Which of 10 crystals of the Cu3Au type has a minimum optical phonon frequency of 115 cm⁻¹, within 4 cm⁻¹? We calculate the minimum optical phonon frequency with LDA in the unnamed code, one candidate after another. The table below collects the volume per atom of every candidate from earlier calculations.

| candidate | volume per atom (Å³) |
|---|---|
| ThPt3 | 17.916 |
| AlPt3 | 14.256 |
| CrPt3 | 14.075 |
| GaPt3 | 14.421 |
| TiPt3 | 14.525 |
| Ni3Cu | 10.212 |
| GaAg3 | 15.792 |
| GaNi3 | 10.623 |
| ThRh3 | 16.477 |
| FePt3 | 14.003 |

Earlier results for crystals of the Cu3Au type show that those with a larger volume per atom mostly have a lower minimum optical phonon frequency. This guides the choice of candidates. Our first calculation, for AlPt3, gives a minimum optical phonon frequency of 104 cm⁻¹. The result is too low. A smaller volume per atom points to FePt3, with 14.003 Å³, and the calculation gives 114 cm⁻¹. The value lies within the tolerance, so this is the crystal in question and no further candidates need checking.